**Target in-plane stress for Fe2Co2N (P4/mmm): search over biaxial strain in the (001) plane**

Calculations with MACE-MPA-0 in MACE are used to determine the biaxial strain in the (001) plane at which the in-plane stress of Fe2Co2N (P4/mmm) equals 3.73 GPa, within 0.50 GPa. Calculations are available only at the following settings: -1.6, -0.8, +0.8 and +1.6 %.

Run 1 is made at -1.6 % and gives -5.30 GPa. It is known that more stretching needs more tensile stress. As the value was too low, the search moved to -0.8 %, and the result was -2.52 GPa. The linear estimate from the last two runs is about +1.00 %. The run is made at +0.8 %, the nearest available setting, and gives 2.41 GPa. A linear estimate based on the last two runs points to about +1.23 %, and the nearest available setting, +1.6 %, yields 4.72 GPa. Neither +0.8 % nor +1.6 % gives a result within the tolerance of the target value, although the target of 3.73 GPa lies between their results and no setting lies between them. The best available result is 4.72 GPa, at +1.6 %. By linear interpolation, the target would be reached near +1.26 %.